### Selection of crystals of space group Pm by band gap

This search looked among 11 crystals of space group Pm for one with a band gap of 2.0 eV, within 0.1 eV. Candidates were calculated one after another using optB86b-vdW in VASP 6.6.1. Relaxed structures were taken from prior PBEsol calculations. Each candidate's mean atomic mass was known beforehand, as listed here.

| candidate | mean atomic mass (u) |
|---|---|
| Ni3IrSi3Ge | 66 |
| Al3BN4 | 18 |
| Ni3PtGe4 | 83 |
| In4Se3S | 91 |
| NiPd2IrGe4 | 94 |
| ZrHf2TiO8 | 52 |
| Na6Mn2AsPC2O14 | 23 |
| ZrHfTiPb3O9 | 72 |
| ZrTi2Pb3O9 | 64 |
| Si7Sn | 39 |
| ScAlB2N4 | 19 |

Earlier results for crystals of space group Pm showed that those with a higher mean atomic mass mostly had a smaller band gap. This guided the choice of candidates.

1. First, NiPd2IrGe4 was calculated, giving 0.0 eV.
2. To raise the value, a lower mean atomic mass was needed. ZrHf2TiO8, with a mean atomic mass of 52 u, came next and gave 3.0 eV.
3. A linear estimate from the last two results placed the target near a mean atomic mass of 66 u. The closest remaining candidate was Ni3IrSi3Ge, at 66 u, which gave 0.0 eV.
4. The straight line through the two latest results met the target at a mean atomic mass of about 57 u, and ZrTi2Pb3O9, at 64 u, was the nearest candidate left. It gave 2.1 eV.

The target of 2.0 eV was met by ZrTi2Pb3O9, at 2.1 eV, after four runs.